For Zn2Cd3HgS6 (Cm), I searched for the strain along [100] under uniaxial stress that sets its minimum direct gap to 1.32 eV, within 0.01 eV, using r2SCAN in VASP. I could only run the calculations at -1.2, 0, +1.2 and +2.4 %, so the answer has to come from those settings.

I started at 0 % and got 1.35 eV. The result is too high, and I do not yet know which way to turn. At -1.2 %, I get 1.38 eV. A straight line through the last two runs reaches the target at about +1.2 %. The nearest setting available is +1.2 %, and it gives 1.32 eV. This is within the tolerance, so the search is over.